Among 8 crystals of space group R32 that contain ruthenium, a crystal with a maximum zone-centre phonon frequency without LO shift of 214 cm⁻¹, to within 10 cm⁻¹, was sought. Candidates were calculated one after another with MACE-MPA-0, using MACE.

Previously calculated values of the volume per atom for the candidates were as follows.

| candidate | volume per atom (Å³) |
|---|---|
| CaTiRu2O6 | 11.06 |
| IrRu5 | 13.97 |
| LaRu2BiO6 | 12.55 |
| LiCuRu2O6 | 10.22 |
| BaAl2RuO6 | 11.50 |
| CaZrRu2O6 | 11.28 |
| LaAl2RuO6 | 10.52 |
| CaRu2SnO6 | 11.91 |

Among crystals of space group R32 that contain ruthenium, a larger volume per atom had been found mostly to go with a lower maximum zone-centre phonon frequency without LO shift in earlier results. The search made use of this trend.

The first calculation, for BaAl2RuO6, yielded 777 cm⁻¹. Being too high, the result led to the choice of IrRu5, a crystal with a larger volume per atom of 13.97 Å³, which yielded 213 cm⁻¹. The value agreed with the target of 214 cm⁻¹, so this crystal was taken as the one sought.